Calculations with MEAM in LAMMPS are used to find the share of Ni replaced by Co at which Ni (fcc) attains a volume per atom of 10.92 Å³, to within 0.01 Å³. Calculations are available only at the settings 0, 12.5, 50 and 87.5 %.

A first calculation at 87.5 % yields 11.03 Å³.

The value from the first run, made at the end of the available range, is too high. The search accordingly moves to the settings that remain on one side, beginning with 12.5 %, which gives 10.95 Å³.

Because the previous step fell short, the setting is advanced to 0 %. The result is 10.92 Å³.

This is within the tolerance, and the search ends after three runs.